The minimum direct gap of crystals of space group Imm2 and the choice of a candidate

One at a time, candidates from 8 crystals of space group Imm2 are calculated with PBE in the unnamed plane-wave code until one shows a minimum direct gap of 0.587 eV, within 0.040 eV. Previous calculations provide the mean nearest-neighbour distance for all candidates.

| candidate | mean nearest-neighbour distance (Å) |
|---|---|
| Zn3CdHgSe5 | 2.533 |
| Al2InAs2P | 2.445 |
| Al2InP3 | 2.408 |
| Zn5Hg2Te6Se | 2.654 |
| HfPtSe2S2 | 2.485 |
| Zr3Si3N8 | 1.809 |
| Mg3CdHgSe5 | 2.617 |
| Al2GaAs3 | 2.481 |

Among crystals of space group Imm2, a larger mean nearest-neighbour distance has mostly gone together with a smaller minimum direct gap in earlier results, and the choice of candidates follows this trend. The search starts with Al2InAs2P, which gives 1.305 eV. To bring the value down, a crystal with a larger mean nearest-neighbour distance is needed. Mg3CdHgSe5, with 2.617 Å, gives 1.118 eV. The result is too high. The next candidate therefore has a larger mean nearest-neighbour distance: Zn5Hg2Te6Se, at 2.654 Å, which gives 0.262 eV. Taken together, the results and the rule that guided the search place the wanted crystal at a mean nearest-neighbour distance between 2.617 Å and 2.654 Å. None of the candidates not yet computed falls in this interval, so the search ends without a match. The closest result is that of Zn5Hg2Te6Se, at 0.262 eV.